The question here is at which pressure the maximum zone-centre phonon frequency without LO shift of Be (hcp) reaches 715.3 cm⁻¹, to within 2.0 cm⁻¹. We answer it with PET-OMAD-S calculations in UPET. The available settings are 0, 1.5, 3, 4.5 and 6 GPa. Any answer therefore has to be one of these values.

The first run, at 0 GPa, gives 701.4 cm⁻¹. With the starting setting at one extreme and its result too low, the remaining options all lay in one direction. Following that direction, 1.5 GPa was run next and gave 716.2 cm⁻¹. This meets the target within the tolerance, and the search stops here. All together, two runs were made. If we interpolate between the runs, the setting for exactly 715.3 cm⁻¹ comes out at about 1.41 GPa.